# Selecting from crystals that contain palladium by Fermi velocity

We search 11 crystals that contain palladium for a Fermi velocity of 6.86 ×10⁵ m/s, within 0.20 ×10⁵ m/s, with one PBE calculation in Quantum ESPRESSO 7.5 per candidate. Previously calculated volumes per atom of the candidates are given in the table below.

| candidate | structure | volume per atom (Å³) |
|---|---|---|
| Co2NiPd | P-6m2 | 12.2 |
| NiPd | P4/nmm | 13.2 |
| Li2Pd | R3m | 15.8 |
| PdSb | zinc blende | 27.3 |
| NiPd | P4/mmm | 13.3 |
| NiPd | Pmmn | 13.3 |
| PdPtSi | half-Heusler | 15.7 |
| Au2Pd | I4/mmm | 17.0 |
| PdBi | R-3m | 22.5 |
| TiPd3 | Cu3Au type | 15.1 |
| InNiAgPd | P3m1 | 16.7 |

Since earlier results for crystals that contain palladium show that a larger volume per atom mostly goes with a higher Fermi velocity, the choice follows this trend. We start with PdBi, whose Fermi velocity comes out as 8.96 ×10⁵ m/s. This is too high, so a crystal with a smaller volume per atom follows: Au2Pd (17.0 Å³), which gives 7.89 ×10⁵ m/s. A smaller volume per atom should lower the result, so TiPd3 (15.1 Å³) is calculated next, giving 2.40 ×10⁵ m/s. The straight line through the last two results reaches the target near a volume per atom of 16.6 Å³. The nearest candidate left is InNiAgPd (16.7 Å³), with 4.66 ×10⁵ m/s. Based on the results so far and the search rule, the wanted crystal should have a volume per atom between 16.7 Å³ and 17.0 Å³, but none of the untried candidates falls in this range. The closest result was that of Au2Pd, 7.89 ×10⁵ m/s.